The task: find which of 8 crystals of space group Immm reaches a band gap of 4.289 eV, within 0.100 eV, calculating one candidate at a time with HSE06 in the unnamed code. The formation energy of the candidates, taken from earlier calculations, is listed below.

\begin{tabular}{lr}
\hline
candidate & formation energy (eV/atom) \\
\hline
Sc2TeS2 & -1.9173 \\
Y2TaP3O & -1.5105 \\
Al2InFe3Co6 & -0.3308 \\
Ir3RuO8 & -0.8215 \\
Y2TaAs3O & -1.4250 \\
La2TaN3O & -1.8637 \\
Mg2VO3 & -2.6991 \\
Hf3TiO8 & -3.4797 \\
\hline
\end{tabular}

Among crystals of space group Immm, a higher formation energy mostly goes with lower values of band gap, according to earlier results. The search uses this.

1. First comes La2TaN3O, which gives 1.263 eV.
2. That is too low, so a crystal with a lower formation energy comes next: Mg2VO3, with -2.6991 eV/atom. It gives 3.272 eV.
3. Linear estimate from the last two results: a formation energy of about -3.1220 eV/atom. Next is Hf3TiO8, nearest at -3.4797 eV/atom, giving 4.301 eV.

The search therefore ends here with the crystal sought.